## Screening crystals that contain nitrogen for a target minimum direct gap

The workflow calculates the minimum direct gap of 10 crystals that contain nitrogen, one at a time. It stops when a result lies within 0.06 eV of 0.65 eV. The calculations use r2SCAN in VASP. Earlier calculations provide the starting data. The table lists the mean nearest-neighbour distance for each candidate.

| candidate | structure | mean nearest-neighbour distance (Å) |
|---|---|---|
| ScAlN2 | Pca2_1 | 1.94 |
| Sc2Al3InN6 | Amm2 | 2.05 |
| ScAlIn2N4 | R3m | 2.22 |
| AlIn2N3 | Immm | 2.17 |
| Y3AlIn2N6 | P4mm | 2.21 |
| Ga5P4N | Imm2 | 2.20 |
| ZrRuN2 | R-3m | 2.20 |
| ScIn3Bi2N6 | C2 | 2.31 |
| CaMg2PN | P4/mmm | 2.32 |
| ScInN2 | P4/mmm | 2.29 |

Earlier results cover crystals that contain nitrogen. They show that a larger mean nearest-neighbour distance mostly comes with a smaller minimum direct gap. The workflow uses this to pick candidates. The first candidate is Sc2Al3InN6. Its minimum direct gap comes out as 2.19 eV. Since the value is too high, the next crystal needs a larger mean nearest-neighbour distance. CaMg2PN has a mean nearest-neighbour distance of 2.32 Å. Its calculated value is 0.64 eV. The target of 0.65 eV is met by this crystal. The search stops after two runs.